# Finding the biaxial strain in the (001) plane at which KTaO3 (cubic perovskite) attains a chosen in-plane stress

This section concerns the biaxial strain in the (001) plane needed for the in-plane stress of KTaO3 (cubic perovskite) to reach −10.181 GPa, within a tolerance of 2.000 GPa. I ran r2SCAN calculations in VASP at successive settings. Calculations can be carried out only at the following settings: -2.4, -1.2, +1.2 and +2.4 %.

The initial calculation at +1.2 % resulted in 5.778 GPa. The value obtained so far was too high. Since more stretching needs more tensile stress, I chose −1.2 % as the next setting, which gave −6.636 GPa. The last two runs, joined by a straight line, point to about −1.9 %. At −2.4 %, the closest available setting, I obtained −14.262 GPa. For the adjacent settings −2.4 % and −1.2 %, the results enclose −10.181 GPa but remain outside the tolerance. I found the closest agreement for −1.2 %, with −6.636 GPa. Linear interpolation between −2.4 % and −1.2 % suggests that the target corresponds to about −1.8 %.